The question is which of 13 crystals of space group P4/mmm has a longitudinal speed of sound of 4.54 km/s to within 0.10 km/s. The longitudinal speed of sound is obtained candidate by candidate from MACE-MPA-0 calculations in MACE 0.3.16.

For reference, the table lists the volume per atom of each candidate, taken from earlier calculations.

```
candidate   volume per atom (Å³)
CaNb2PbO6                 13.479
TiAlAg2                   16.756
Ni2PdPt                   13.323
Fe3Co4Ni5                 11.232
Ca2TaAlO6                 11.911
CrAlNi6                   11.179
ScAlBi2O6                 12.358
LuScAl2O6                  9.699
Al2CoPt                   13.243
ZrAl2PbO6                 10.551
ZrHfMo2N4                 11.220
MgSnTeS                   26.035
Ba2Sn3PbO9                14.438
```

For crystals of space group P4/mmm, earlier results indicate that the volume per atom and the longitudinal speed of sound mostly move in opposite directions, with a larger volume per atom going with a lower longitudinal speed of sound. We let this guide the search.

We start with CaNb2PbO6 and obtain a longitudinal speed of sound of 6.06 km/s. Since the result is above the target, we turn to a crystal with a larger volume per atom, namely TiAlAg2 (16.756 Å³). It gives 4.51 km/s. The search is thus finished after two runs, since this crystal is the one we set out to find.